## Screening crystals that contain lead for a crystal with a given minimum direct gap

This section identifies a crystal among 9 crystals that contain lead whose minimum direct gap equals 0.647 eV within 0.100 eV. Each candidate is calculated in turn with r2SCAN+rVV10 in VASP 6.6.1. A preceding relaxation with r2SCAN provides the crystal structures used here. The table below lists the mean atomic mass, which we know in advance for all candidates.

```
candidate            mean atomic mass (u)
Zr2HfPb3O9 (P3m1)                    75.1
Zr2HfPb3Se9 (P3m1)                  112.9
Zr2HfPb3S9 (P3m1)                    84.7
Pb3Te2S (I4/mmm)                    151.5
SrSn2PbO6 (I-42m)                    62.8
CsPbBr3 (Pnma)                      116.0
Zr3SnPb2O9 (P4/mmm)                  63.4
ZrTiPb2O6 (R3m)                      64.9
PbSe (rock salt)                    143.1
```

The choice of candidates follows a trend seen in earlier results for crystals that contain lead. In these, a higher mean atomic mass usually comes with a smaller minimum direct gap.

1. The first candidate is SrSn2PbO6, whose minimum direct gap comes out at 2.565 eV.
2. To bring the value down, we move to CsPbBr3, which has a higher mean atomic mass (116.0 u). Its result is 3.352 eV.
3. The rule of thumb fails for CsPbBr3, whose result lies further from the target. The mean atomic mass alone thus does not determine the result, and we continue. A higher mean atomic mass should lower the result, so we calculate Pb3Te2S, with 151.5 u, and find 0.544 eV.
4. From a straight line through the two most recent results, the target corresponds to a mean atomic mass of about 150.2 u. The closest remaining crystal is PbSe (143.1 u), with a result of 0.637 eV.

With this result inside the tolerance, the search identifies this crystal and concludes after four runs.